Searching among single layers that contain tellurium for a chosen work function

Calculations with PBE+D3(BJ), run in Quantum ESPRESSO, are used here to find which of 10 single layers that contain tellurium has a work function of 4.732 eV, within a tolerance of 0.020 eV, testing one candidate at a time.

Previous calculations have established the mean nearest-neighbour distance of every candidate. These values are collected in the following table.

```
candidate,mean nearest-neighbour distance (Å)
SiTe2,2.7097
InSbTe3,2.9741
In2Te3,2.9291
B2TeS2,2.0515
LaTe3,3.1721
SnTe2,2.9531
Ge2P2Te,2.4274
CuTe,2.5898
In3Te4,2.9353
As2TeC2,2.0877
```

Among single layers that contain tellurium, a larger mean nearest-neighbour distance has mostly gone together with a larger work function in earlier results, and the search makes use of this.

We start with LaTe3. Its work function is 4.970 eV.

The last result lies above the target, which calls for a smaller mean nearest-neighbour distance. The candidate InSbTe3, at 2.9741 Å, yields 4.932 eV.

The result is above the target. Turning to a crystal with a smaller mean nearest-neighbour distance, we pick SiTe2 (2.7097 Å) and get 4.720 eV.

That result lies within the tolerance, which makes this crystal the one being sought. The search ends after three runs.